Si7C (P-43m): the biaxial strain in the (111) plane required for a given strain normal to the plane

The question was at which biaxial strain in the (111) plane the strain normal to the plane of Si7C (P-43m) reaches -0.98 %, within 0.10 %. It was answered by calculations with Tersoff in LAMMPS 22 Jul 2025. No runs can be made at settings other than -1.6, -0.8, +0.8 and +1.6 %.

At -0.8 %, the first run gave 0.47 %.

It is known that a crystal that is stretched in a plane usually gets thinner across it. With the current value too high, the search was therefore moved to +1.6 %, where -0.91 % was found.

That meets the target: at +1.6 %, a value of -0.91 % was obtained, after two runs in total.